**Searching over the pressure for a wanted lattice parameter a of CuSe (P6_3/mmc)**

The task is to find the pressure at which CuSe (P6_3/mmc) has a lattice parameter a of 3.919 Å. A deviation of 0.005 Å is allowed. Each run uses PBEsol in VASP 6.6.1. The runs are limited to 0, 3, 6 and 9 GPa.

We begin with 6 GPa. This gives 3.886 Å. Our value is too low. It is known that pressure usually shortens the lattice parameters. This points to 0 GPa as the next setting. With 0 GPa, the value is 3.960 Å. The last two runs give a linear estimate of about 3.3 GPa. The nearest available setting is 3 GPa. There we get 3.920 Å. This value is close enough to the target. No further runs are needed.